**Which shear strain between [110] and [001] gives Sn (diamond) the right mean nearest-neighbour distance**

Here we're looking for the shear strain between [110] and [001] that gives Sn (diamond) a mean nearest-neighbour distance of 2.8092 Å, within 0.0010 Å. The calculations are done with PET-OMAD-S in UPET. We can only run it at 0, +2.25, +4.5 and +6.75 %, so those are the settings to pick from.

Starting at +6.75 %, we get 2.8024 Å.

Here the first run already used the outermost setting and landed too low. With only one side left to try, we take +4.5 %, and the result is 2.8094 Å.

So we're within the tolerance, and that ends the search.

Interpolated between the runs, the setting for exactly 2.8092 Å would be around +4.56 %.